# Matching a target density of GeSnS2 (Pmn2_1) through adjustment of the pressure

The aim is to determine the pressure at which the density of GeSnS2 (Pmn2_1) reaches 4.7 g/cm³ to within 0.1 g/cm³. The question is addressed through calculations with rVV10 in VASP 6.6.1. Runs were possible at 0, 2, 4 and 8 GPa only, and the discussion below is confined to these settings.

As a starting point, the calculation at 0 GPa gives 4.4 g/cm³. At 4 GPa, the calculation gives 4.9 g/cm³. This setting was selected because the preceding value was too low and because pressure raises the density. Linear estimation from the two latest runs suggests a setting of about 2.4 GPa. The nearest available choice, 2 GPa, is calculated next and yields 4.7 g/cm³. With this result, the target of 4.7 g/cm³ is met within the tolerance, and the search concludes after three runs.